Among 9 crystals of space group P3m1, we searched for one with a band gap of 0.9 eV, within 0.1 eV, calculating one candidate at a time with VASP 6.6.1 at the G0W0@PBE level. All calculations were carried out on structures that had been relaxed beforehand using r2SCAN.

The previously known mean atomic masses of the candidates are collected in the following table.

| candidate | mean atomic mass (u) |
|---|---|
| YAlBN3 | 28.12 |
| In3BN4 | 51.41 |
| SiGe2 | 57.78 |
| SnC | 65.36 |
| Al2AsP | 39.96 |
| Al5BN6 | 19.15 |
| SrGaSiH | 46.61 |
| GeC | 42.32 |
| SiC | 20.05 |

The choice among the candidates is guided by earlier results for crystals of space group P3m1, in which a higher mean atomic mass mostly came with a smaller band gap.

The first candidate is In3BN4, with a calculated band gap of 0.5 eV. As the result is too low, GeC was taken next because of its lower mean atomic mass, 42.32 u, and it gives 2.6 eV. On a linear estimate, the target should be met at a mean atomic mass near 49.68 u. SrGaSiH, with a mean atomic mass of 46.61 u, is the nearest of the remaining crystals and gives 0.9 eV. This matches the target of 0.9 eV within the tolerance, so this crystal is the one in question.